**Finding a crystal with a chosen band gap among crystals that contain hafnium**

Consider 10 crystals that contain hafnium. Using PBE in GPAW, we calculate the band gap candidate by candidate until one reaches 3.334 eV within 0.100 eV. The table below lists, for each candidate, the formation energy obtained in earlier calculations.

```
candidate      structure  formation energy (eV/atom)
HfTaSiC              R3m                      −0.548
Hf3NbSi8            C222                      −0.518
Ba3Mg2Hf3As10       Amm2                      −0.602
HfSi3O8             Cmmm                      −2.604
ZrHfRe2Si2          Amm2                      −0.764
HfPbO3              P4mm                      −2.493
Zr2HfSiS8          P-4m2                      −0.979
Mg2HfSnO6           I4/m                      −2.273
CaHfAl2O6           Imm2                      −3.041
HfS2            I4_1/amd                      −1.471
```

Earlier results for crystals that contain hafnium show that formation energy and band gap mostly move in opposite directions, so that a higher formation energy tends to go with a smaller value of band gap. We use this to guide the choice among the candidates.

Beginning with Zr2HfSiS8, we find 0.000 eV. This is too low, so we turn to a crystal with a lower formation energy: CaHfAl2O6, whose formation energy is −3.041 eV/atom. It gives 4.178 eV. A linear estimate from the last two points places the target at a formation energy of roughly −2.624 eV/atom. We therefore take HfSi3O8 (−2.604 eV/atom), the nearest of those left, and obtain 3.369 eV. We have therefore found the crystal we were looking for, after three runs in total.